## ScNbO4 (P-4m2): setting the minimum direct gap with the pressure

We want to find the pressure at which ScNbO4 (P-4m2) has a minimum direct gap of 2.16 eV, give or take 0.01 eV. To find it, we run PBEsol calculations in GPAW 26.7.0. Before these calculations, all structures were relaxed with PBE. The available settings are limited to 0, 4, 8 and 16 GPa.

We start at 0 GPa and get 2.09 eV.

The first run already used a setting at one end of the range, and its result came out too low. That leaves only the settings on one side, so the next run uses 8 GPa, which gives 2.16 eV.

The result falls within the tolerance, so the search is finished after two runs.